The target is a bulk modulus of 49 GPa, within 5 GPa, among 10 crystals that contain aluminium. Calculations with PBE in CP2K were done for one candidate at a time.

For each of the candidates, the formation energy is known from previous calculations. These values are given below.

| candidate | structure | formation energy (eV/atom) |
|---|---|---|
| LuAl2 | cubic Laves | -0.4899 |
| AlRu | CsCl type | -0.6377 |
| YAlN2 | R3m | -1.2094 |
| Li2AlInSe4 | I-4 | -0.9969 |
| LaAlO3 | R-3c | -3.2439 |
| Al6SbAs3P2 | P31m | -0.4859 |
| AlGaBi2 | P4/mmm | 0.1945 |
| NbAlPb2O6 | P4/mmm | -2.1123 |
| AlInSbAs | P3m1 | -0.2206 |
| AlGaInSb3 | P3m1 | -0.1348 |

The choice of candidates was guided by earlier results for crystals that contain aluminium, in which a higher formation energy is mostly accompanied by a lower bulk modulus.

The search started with NbAlPb2O6, giving a bulk modulus of 168 GPa.

As this is too high, a crystal with a higher formation energy was needed, and AlGaInSb3, at -0.1348 eV/atom, gives 42 GPa.

The last two results give a linear estimate of about -0.2447 eV/atom for the formation energy. Among those left, AlInSbAs comes nearest at -0.2206 eV/atom, and its result is 48 GPa.

The result is within the tolerance of the target, which means this is the crystal being looked for. The search took three runs.